At which volume per atom would the pressure of Ni (Pm-3m) come to −11.4 GPa, within 1.0 GPa? This was determined by RPBE calculations in VASP. The set of settings at which runs could be made was restricted to 11.968, 12.489, 13.009, 13.53 and 14.57 Å³.

The search began at 13.53 Å³, which gave −4.5 GPa. At this point the result was too high. It is known that a smaller volume means a higher pressure. The search therefore moved to 14.57 Å³, which gave −10.9 GPa. The result lay close enough to the target of −11.4 GPa, so the search stopped here.